Here we're looking for the biaxial strain in the (010) plane that gives Ta2W3N5 (Cm) a volume per atom of 10.550 Å³, within 0.030 Å³. The calculations are done with PBEsol in VASP. The runs are limited to -1.5, 0, +1.5 and +3 %, with nothing in between.

The first run, at 0 %, gives 10.313 Å³. The value so far is too low, and we know that stretching a crystal usually gives it more volume. That points us to +3 %, which gives 10.754 Å³. A straight line through the last two runs hits the target at about +1.6 %. The nearest setting we can use is +1.5 %, which gives 10.530 Å³. This is close enough to 10.550 Å³, within the tolerance, so the search is done after three runs.